**A crystal of specified elastic constant C44 from crystals of three elements**

Which of 11 crystals of three elements has an elastic constant C44 of 105 GPa, within 7 GPa? The elastic constant C44 is calculated with MACE-MPA-0 in MACE, one candidate at a time.

The table lists the volume per atom of each candidate, as obtained in earlier calculations.

| candidate | structure | volume per atom (Å³) |
|---|---|---|
| Fe2SnPb | P-6m2 | 18.90 |
| FeNiSn2 | P6/mmm | 17.66 |
| La3GaN4 | Pm-3m | 17.16 |
| LuNbC2 | R-3m | 12.80 |
| HfCrC2 | R-3m | 10.17 |
| BaPbO2 | P4/mmm | 20.05 |
| Cr4BC | I422 | 8.94 |
| Co3NiCu4 | P4/mmm | 11.45 |
| TaPbO3 | cubic perovskite | 13.73 |
| ZrCdO3 | R32 | 13.91 |
| ScGaO3 | R3 | 11.44 |

In earlier results for crystals of three elements, the elastic constant C44 is mostly lower where the volume per atom is larger. Candidates are chosen accordingly.

First candidate: FeNiSn2, giving 48 GPa.

Since the value is too low, the search moves to a smaller volume per atom: ZrCdO3 (13.91 Å³), giving 33 GPa.

With ZrCdO3, the result moves away from the target despite its volume per atom. The search proceeds. To bring the value up, Cr4BC with a smaller volume per atom (8.94 Å³) is calculated next: 215 GPa.

The last two results, joined by a straight line, reach the target at a volume per atom of about 11.94 Å³. Of the remaining crystals, Co3NiCu4 with 11.45 Å³ is closest. It gives 109 GPa.

The result is within the tolerance, and this crystal is the one sought.